We want to find the share of P replaced by As at which MgP4 (P2_1/c) has a reflectance at 589 nm of 42.06 %, to within 0.30 %, using PBEsol in VASP 6.6.1. The calculations can only be carried out at 0, 12.5, 50, 75 and 100 %, so the answer has to come from among these settings.

A first run at 12.5 % comes out at 37.61 %. Because the result is too low and the trend is not yet known, a second calculation follows at 50 %, with 39.45 %. That moved in the right direction without reaching the target, so we continue to 75 % and get 41.98 %. This meets the tolerance, and the search is finished.